# Films that contain manganese with a given net spin moment per atom

The net spin moment per atom of 9 films that contain manganese is calculated one by one with r2SCAN in VASP until one comes to 2.668 μB within 0.060 μB. The geometries were relaxed with PBEsol prior to these calculations. Known density of states near the Fermi level of the candidates, from earlier calculations:

| candidate | crystal structure | film | DOS within 0.2 eV of the Fermi level (states/eV per atom) |
|---|---|---|---|
| MnSi(001) | P2_13 | 6.7 Å | 0.54 |
| MnFe6(100) | C2/m | 8.7 Å | 0.81 |
| MnPd(110) | CsCl type | 4.3 Å | 0.34 |
| MnCo(11-20) | WC type | 4.9 Å | 0.90 |
| CaMn2P2(11-20) | P-3m1 | 3.7 Å | 0.54 |
| MgMnGe(001) | P4/nmm | 19.3 Å | 0.51 |
| MnFe2NiPt2(110) | P4/mmm | 3.8 Å | 0.67 |
| Mn2AlW(110) | Heusler | 8.3 Å | 0.46 |
| Mn3Ge(0001) | P6_3/mmc | 6.2 Å | 0.85 |

The candidates are films that contain manganese. Earlier results for films that contain manganese indicate that a higher density of states near the Fermi level mostly comes with a larger net spin moment per atom, and this guides which candidate is tried.

The first candidate is Mn3Ge(0001), with a net spin moment per atom of 2.208 μB.

The result falls short of the target. Next is MnCo(11-20), whose density of states near the Fermi level is higher at 0.90 states/eV per atom, and it gives 2.657 μB.

This crystal is the one that was looked for. No further candidates are checked.